# Screening films that contain bismuth for a given ionisation energy

The ionisation energy of 13 films that contain bismuth is calculated one candidate after another with PBE in VASP, until one is within 0.2 eV of 6.9 eV. Values of the band gap from earlier calculations are available for the candidates and are summarised below.

| candidate | crystal structure | film | band gap (eV) |
|---|---|---|---|
| Na6BiSb(11-20) | P-6m2 | 5.4 Å | 0.40 |
| ZnHgBiBr(11-20) | P3m1 | 9.4 Å | 0.49 |
| TaBiO4(110) | I4_1/amd | 8.0 Å | 3.00 |
| Al4BiSbAs2(11-20) | R3m | 8.5 Å | 0.78 |
| NaBiS2(100) | Fdd2 | 10.2 Å | 1.04 |
| Al2BiAs(11-20) | R3m | 8.6 Å | 0.74 |
| CuBiSCl2(100) | Cmcm | 4.0 Å | 1.61 |
| GaInBiAs(11-20) | R3m | 6.7 Å | 0.25 |
| BaLiBi(10-10) | P-62m | 14.5 Å | 0.45 |
| Mg3Bi2(11-20) | P-3m1 | 4.7 Å | 1.03 |
| AlGaBiAs(11-20) | R3m | 4.3 Å | 1.31 |
| Rb3Bi(0001) | P6_3/mmc | 5.8 Å | 0.15 |
| NbBiO4(010) | P2/c | 11.5 Å | 2.56 |

Among films that contain bismuth, a larger band gap has mostly gone together with a higher ionisation energy in earlier results, and the choice was made accordingly. Starting with NaBiS2(100), the calculated ionisation energy is 4.9 eV. The value is below the target, and NbBiO4(010), with a larger band gap of 2.56 eV, is tried next. It gives 7.0 eV. This crystal is therefore the one that was looked for.